### Screening crystals of space group R-3m by band gap

Which of the 11 crystals of space group R-3m has a band gap of 2.528 eV, give or take 0.100 eV? I checked one candidate at a time with r2SCAN+D3(BJ) calculations in the unnamed plane-wave code.

The table gives the mean atomic mass, known beforehand, for each candidate.

```
candidate  mean atomic mass (u)
Al2TeSe2                     68
MgSc2Se4                     61
ZrO2                         41
GaAgO2                       52
ScAgO2                       46
ZrS2                         52
Cs2O                         94
ScAuO2                       68
As2Te3                      107
ZrTe2                       115
ZrSe2                        83
```

The guide here was a trend from earlier results for crystals of space group R-3m, in which a higher mean atomic mass mostly comes with a smaller band gap.

1. ScAuO2 came first and gave 2.201 eV.
2. With the result too low, MgSc2Se4 came next because of its lower mean atomic mass (61 u). It gave 1.747 eV.
3. The result for MgSc2Se4 moved away from the target, against the rule of thumb, so the mean atomic mass is clearly not all that counts. Since the result was too low, I moved to a crystal with a lower mean atomic mass, ZrO2 (41 u), and got 4.506 eV.
4. To bring the value down, I chose GaAgO2, with a higher mean atomic mass of 52 u, and it gave 1.126 eV.
5. A linear estimate from the last two results gives a mean atomic mass of about 47 u. The nearest candidate still left was ScAgO2 (46 u), which gave 2.529 eV.

This one fits, and the search ended after five runs.